Setting the density of Cu12Sn3Sb (Pmm2) by means of biaxial strain in the (001) plane

The target is a density of 8.74 g/cm³ for Cu12Sn3Sb (Pmm2), with a tolerance of 0.01 g/cm³. The setting varied is the biaxial strain in the (001) plane. Each run uses PET-OMat-S in UPET. Calculations are available only at -1.5, -0.75, 0, +0.75 and +1.5 %.

The search starts at 0 %. The result is 8.82 g/cm³. A result that is too high calls for a change of setting. The change is chosen because stretching a crystal usually lowers its density. +1.5 % is taken next. It yields 8.74 g/cm³. The result matches the target of 8.74 g/cm³ within the tolerance. No further run is needed.